The question is which of 9 point defects in crystals that contain iodine reaches a change in volume per atom of -2.46 %, to within 0.10 %. Each candidate is calculated separately with PBE+D3(BJ), using GPAW.

Before choosing, we collect what is already known. Earlier calculations provide the distance to the site's neighbours for each candidate:

| candidate | crystal structure | defect | mean distance to neighbours (Å) |
|---|---|---|---|
| BiSI | Pnma | P-doped, cell of 24 atoms | 2.709 |
| Mg2IBr3 | P3m1 | Au-doped, cell of 24 atoms | 2.781 |
| CdHgI4 | P-4m2 | Te-doped, cell of 24 atoms | 2.768 |
| BeI2 | Ibam | 25% B | 2.399 |
| CuIBr | P-4m2 | S-doped, cell of 24 atoms | 2.159 |
| Ru2I3Br3 | Amm2 | 8.33% Te | 2.525 |
| SbSeI | Pnma | 12.5% Mg | 2.768 |
| GaCuI4 | C2/m | 16.7% Si | 2.874 |
| TiPI | P3m1 | Se-doped, cell of 27 atoms | 2.549 |

For point defects in crystals that contain iodine, earlier results give a useful rule: when the distance to the site's neighbours is larger, the change in volume per atom is mostly larger too. The choice below follows this rule.

First, SbSeI with 12.5% Mg is calculated. The result is a change in volume per atom of -0.41 %. To lower the result, we choose a smaller distance to the site's neighbours. The candidate BeI2 with 25% B (2.399 Å) gives -2.22 %. The value exceeds the target, so a crystal with a smaller distance to the site's neighbours comes next. For S-doped CuIBr, with 2.159 Å, the result is -2.47 %. No further crystals need to be checked, because this result is within the tolerance. This crystal is the one that was looked for.